Which of 14 crystals that contain tellurium reaches a minimum direct gap of 2.744 eV, within 0.100 eV? To answer this, the minimum direct gap is computed with PBE+D3(BJ) in GPAW for one candidate at a time. A prior relaxation with PBEsol provided the crystal structures on which these calculations are based.

The mean atomic mass of every candidate is already known and is listed in the table below.

\begin{tabular}{lr}
\hline
candidate & mean atomic mass (u) \\
\hline
Be2Cd2TeSe3 (P3m1) & 75.92 \\
MgZnHgTe3 (P3m1) & 112.18 \\
BaTe (rock salt) & 132.47 \\
AlCuTe2 (I-42d) & 86.43 \\
CdHgSnTe4 (I-4) & 134.59 \\
Cd3HgTe4 (Cm) & 131.03 \\
Mg2Cd2TeSe3 (P3m1) & 79.74 \\
MgZn2Te3 (P3m1) & 89.64 \\
In2Te5 (I4/m) & 123.95 \\
TeO2 (P4\_32\_12) & 53.20 \\
LiSbTe2 (P-3m1) & 95.97 \\
ZnHg2Te3 (C2) & 141.56 \\
MgCd2HgTe4 (Cm) & 120.01 \\
Bi2TeO6 (R-3) & 71.28 \\
\hline
\end{tabular}

For crystals that contain tellurium, a higher mean atomic mass has mostly been found together with a smaller minimum direct gap in earlier results. The search uses this to decide which candidate to calculate next.

For AlCuTe2, the first crystal calculated, the minimum direct gap is 1.208 eV. The result falls short of the target, so the search moves to TeO2, whose mean atomic mass of 53.20 u is lower. It gives 2.987 eV. Since the result lies above the target, a crystal with a higher mean atomic mass is taken next: Be2Cd2TeSe3, at 75.92 u, which gives 1.189 eV. With the last result too low, Bi2TeO6 is chosen next for its lower mean atomic mass of 71.28 u. Its calculation gives 2.806 eV. The result matches the target of 2.744 eV within the tolerance, so the search stops with this crystal.